Calculations with PBE+D3(BJ) in CP2K are used to find the share of Ge replaced by Sn at which the mean nearest-neighbour distance of GeC (single layer) equals 1.9029 Å to within 0.0090 Å. Within this work, runs are possible at 0, 25, 50, 75 and 100 % and at no other settings.

With 0 % as the first setting, the result is 1.8712 Å.
Because the opening run already used the outermost setting and came out too low, the search could move in one direction only. The next run used 50 %, with the result 1.9205 Å.
The last two runs, joined by a straight line, place the target at about 32 %. At 25 %, the nearest setting to that, the result is 1.8975 Å.
Since this result is close enough to the target of 1.9029 Å, the search ends.

Gathered here, in order of execution, are all the runs discussed in the preceding paragraphs.

| share replaced (%) | mean nearest-neighbour distance (Å) |
|---|---|
| 0 | 1.8712 |
| 50 | 1.9205 |
| 25 | 1.8975 |